The task for Si3SnO8 (Cmmm) is to find the strain along [100] under uniaxial stress that brings its density to 5.11 g/cm³, within 0.01 g/cm³, using PET-MAD-S 1.6 calculations in UPET 0.3.1. Available settings for the runs: -1.2, 0, +1.2 and +2.4 %, and no others.

First run at 0 %: 5.20 g/cm³. With the value too high and the fact that stretching a crystal usually lowers its density, +2.4 % is the next setting to run. It yields 5.11 g/cm³. This meets the tolerance. Search finished.